# Solution sheet: pressure and the volume per atom of Ba3Ti2SnO9 (Cmmm)

The target is a volume per atom of 13.03 Å³ for Ba3Ti2SnO9 (Cmmm), within 0.03 Å³. The setting to vary is the pressure. Each run uses r2SCAN in VASP. The choice of setting is limited to 0, 2.5, 5 and 10 GPa.

The calculation at 0 GPa comes first. It gives 13.23 Å³. At this point the value is too high. The next setting follows from a known fact: pressure lowers the volume per atom. So we take 5 GPa. This gives 12.88 Å³.

The last two runs give a straight line. It reaches the target at about 2.9 GPa. We run at 2.5 GPa, the nearest setting, and get 13.05 Å³. This meets the target 13.03 Å³. No further runs are needed.